Here we search among 10 crystals that contain tungsten for a density of 5.5 g/cm³. A result within 0.1 g/cm³ counts as a match. We calculate the candidates one after another with r2SCAN+D3(BJ) in VASP. For each candidate, the mean atomic mass is already available. The table below lists it.

| candidate | structure | mean atomic mass (u) |
|---|---|---|
| ReWMo2S8 | Cm | 68 |
| W4Se3S5 | Pm | 94 |
| WMoSe4 | Cm | 99 |
| WAs2 | I4/mmm | 111 |
| TaWSn2S8 | Pmm2 | 72 |
| Ti2ReWS8 | Pmm2 | 60 |
| W3MoSe4S4 | Pm | 91 |
| NbW3S8 | Imm2 | 75 |
| W2MoS6 | P3m1 | 73 |
| TaW3Te5Se3 | Pm | 134 |

When we choose among the candidates, a pattern from earlier results helps. In crystals that contain tungsten, those with a higher mean atomic mass mostly also have a higher density.

To begin, we calculate WMoSe4 and obtain a density of 8.0 g/cm³. To bring the value down, a crystal with a lower mean atomic mass is needed. Ti2ReWS8, with a mean atomic mass of 60 u, gives 5.5 g/cm³. This falls within the tolerance, so the search is complete after two runs, and this crystal is our answer.